Target: a mean nearest-neighbour distance of 2.5283 Å for LiCl (rock salt), within 0.0090 Å. Setting: share of Cl replaced by Br. Method: PBEsol in VASP. The available settings are limited to 0, 25, 50, 75 and 100 %.

We start at 50 %, which gives 2.6205 Å. That is above the target, and a single run does not show which way to move, so a second run is made at 75 %. It gives 2.6664 Å.

The last step went the wrong way, so the next run is at 25 %, on the other side. It gives 2.5798 Å. Right direction, but still short of the target. The next run is further along, at 0 %, and gives 2.5304 Å. Close enough to 2.5283 Å, so no further runs are needed.